### Selection by formation energy among crystals that contain molybdenum

This entry records a search among 9 crystals that contain molybdenum for one with a formation energy of −0.55 eV/atom, to within 0.03 eV/atom. Candidates are calculated one after another using r2SCAN in VASP.

For each candidate, the mean nearest-neighbour distance is available from earlier work and is summarised here.

```
candidate   structure  mean nearest-neighbour distance (Å)
Ti2NbMoO8        C222                                1.968
RuMoN2           R-3m                                2.148
Au4Mo            I4/m                                2.843
TiTa2MoC2        P3m1                                2.158
HfTiMo2Si8         P2                                2.526
NbRh6Mo         P-6m2                                2.697
W2MoSe9          Cmmm                                2.459
WMo3N4         P6_3mc                                2.145
NbV8MoSi6       I-42m                                2.448
```

Among crystals that contain molybdenum, a larger mean nearest-neighbour distance has in earlier results mostly gone with a higher formation energy, and the selection is made accordingly.

The first calculation, for Ti2NbMoO8, yielded −2.88 eV/atom.

The result falls short of the target. The next candidate is therefore NbRh6Mo, whose mean nearest-neighbour distance is larger at 2.697 Å. Its result was −0.42 eV/atom.

The result exceeds the target. The next candidate is therefore HfTiMo2Si8, whose mean nearest-neighbour distance is smaller at 2.526 Å. Its result was −0.41 eV/atom.

For HfTiMo2Si8, the result moved in the wrong direction. This shows that the mean nearest-neighbour distance is not all that matters. The search continues with the remaining candidates. As the value is too high, the search moved to a smaller mean nearest-neighbour distance, choosing NbV8MoSi6 (2.448 Å). The calculation gave −0.55 eV/atom.

With a result of −0.55 eV/atom, NbV8MoSi6 lies within the tolerance. In total, four runs were needed.